Runs with PBE in Quantum ESPRESSO 7.5 were made to find the thickness of a film with (10-10) faces at which NiTe2 (CdI2 type) had a mean nearest-neighbour distance of 2.5590 Å, within 0.0010 Å. Only the settings 6.6, 10, 13.3 and 16.6 Å were available for the runs.

The first run, at 16.6 Å, gave 2.5667 Å. A value that was too high came from the first run, which had used the setting at the end of the range. The search therefore continued with 10 Å on the only side left, and this run gave 2.5508 Å. Because the target lay between the results for 10 Å and 16.6 Å, the search continued at 13.3 Å. This gave 2.5592 Å. The result lay close enough to the target of 2.5590 Å, so the search stopped here.

All runs were recorded in the following table in the sequence in which they were made.

```
thickness (Å)  mean nearest-neighbour distance (Å)
16.6                                        2.5667
10                                          2.5508
13.3                                        2.5592
```